## Finding a target maximum zone-centre phonon frequency without LO shift among crystals that contain cadmium

I look among 14 crystals that contain cadmium for one with a maximum zone-centre phonon frequency without LO shift of 132.9 cm⁻¹, within 20.0 cm⁻¹. Each candidate is calculated separately with PBEsol in VASP 6.6.1.

From earlier calculations I already know the volume per atom of every candidate:

```
candidate    structure  volume per atom (Å³)
Cd2HgSeS2         Imm2                 26.14
MgCdTeSe          Pmm2                 30.37
K2CdSe2O6         R-3m                 16.14
ZnGa4CdO8        F-43m                 10.98
Zn3CdO4          P-43m                 12.84
CdAg2           I4/mmm                 17.65
KLiCdTe2         I-4m2                 30.19
Cd3P2            P-3m1                 20.80
Mg4CdPdAs4          Pm                 20.36
Zn2CdHg2Te5       Imm2                 31.77
K2CdHgCl6       P4/mmm                 28.08
NaInCd2Se4       I-42m                 29.24
Cd2HgTe3          P3m1                 34.36
CdAg2SnTe4       I-42m                 32.83
```

I choose the candidates using a trend from earlier results: among crystals that contain cadmium, the maximum zone-centre phonon frequency without LO shift is mostly lower where the volume per atom is larger.

I begin the search with KLiCdTe2 and obtain 284.1 cm⁻¹. Since the value is too high, I move to Cd2HgTe3, whose volume per atom is larger at 34.36 Å³. The result is 150.6 cm⁻¹. So this crystal is the one I wanted, and I stop here.